This search looks for the biaxial strain in the (110) plane at which the mean nearest-neighbour distance of MgZnTe2 (P-4m2) hits 2.734 Å to within 0.001 Å, using PBE as implemented in Quantum ESPRESSO. Runs are possible only at 0, +0.8, +1.6 and +2.4 %.

At 0 % the result is 2.723 Å. The current result is too low. It helps to recall that stretching a crystal usually moves its atoms apart. Following that, we moved to +0.8 %, with a result of 2.728 Å.

Fitting a straight line to the last two runs gives an estimate of about +1.76 %. We take +1.6 %, as close as we can get, and obtain 2.733 Å. This is within the tolerance, and the search is complete after three runs.

The runs described above are listed below in the order in which they were made.

| strain (%) | mean nearest-neighbour distance (Å) |
|---|---|
| 0 | 2.723 |
| 0.8 | 2.728 |
| 1.6 | 2.733 |